# Looking through niobium-doped crystals that contain oxygen for a target change in volume per atom

Among 10 niobium-doped crystals that contain oxygen, one with a change in volume per atom of 2.119 %, within 0.100 %, is wanted. The calculations are done with PBEsol in GPAW, candidate by candidate. From earlier calculations, the candidates have the following values of distance to the site's neighbours.

```
candidate	crystal structure	defect	mean distance to neighbours (Å)
TiO2	P4_2/mnm	Nb-doped, cell of 24 atoms	1.9783
W3MoO12	Pmm2	Nb-doped, cell of 32 atoms	1.9214
ZrHf2TiO8	Pm	Nb-doped, cell of 24 atoms	2.0781
WMoO6	P4mm	Nb-doped, cell of 32 atoms	1.9181
ZrO2	Ccce	Nb-doped, +2% biaxial strain in the (110) plane, cell of 24 atoms	2.0052
ScTa2AlO8	Imm2	Nb-doped, cell of 36 atoms	1.9907
Zr3HfO8	Pmm2	Nb-doped, cell of 24 atoms	2.0002
TiSi2O6	C2	Nb-doped, cell of 36 atoms	1.8922
TeSO6	R-3	Nb-doped, cell of 32 atoms	1.9589
Ta2O5	Pbam	Nb-doped, cell of 28 atoms	1.9160
```

Earlier results for niobium-doped crystals that contain oxygen show that those with a larger distance to the site's neighbours mostly have a smaller change in volume per atom. We use this to guide the choice of the next candidate.

A first calculation for Nb-doped W3MoO12 gives 1.143 %.

Since the result is below the target, we look for a smaller distance to the site's neighbours. Nb-doped TiSi2O6, at 1.8922 Å, gives 2.064 %.

Since this is close enough to 2.119 %, we have found the crystal and stop here after two runs.